Screening of crystals that contain chromium for a target longitudinal speed of sound

The aim of this search is to identify, among 9 crystals that contain chromium, one whose longitudinal speed of sound equals 6.91 km/s to within 0.10 km/s. Each candidate was calculated individually with SIESTA at the PBEsol level.

The following table lists, for each candidate, the volume per atom established in earlier calculations.

```
candidate  structure  volume per atom (Å³)
HfCrMo2         P2/m                15.506
KCrS2           R-3m                19.674
TiCr3N4        Pm-3m                 8.830
TaCr            Cmmm                14.548
CrWO6         P4/mmm                12.735
CsCrS2          R-3m                21.892
TiCrH           Amm2                 9.800
CrN        rock salt                 8.531
VCr        CsCl type                11.991
```

Among crystals that contain chromium, a larger volume per atom has in earlier results mostly gone with a lower longitudinal speed of sound. The selection of candidates was guided accordingly.

The first candidate is CrN, for which the longitudinal speed of sound comes out at 7.16 km/s.

The value lies above the target. The next candidate, TiCrH, has a larger volume per atom of 9.800 Å³ and yields 7.03 km/s.

From the last two results, a linear estimate gives a volume per atom of approximately 10.971 Å³. Among the candidates not yet calculated, VCr (11.991 Å³) is nearest, and its value is 6.86 km/s.

This is the crystal sought, identified after three runs.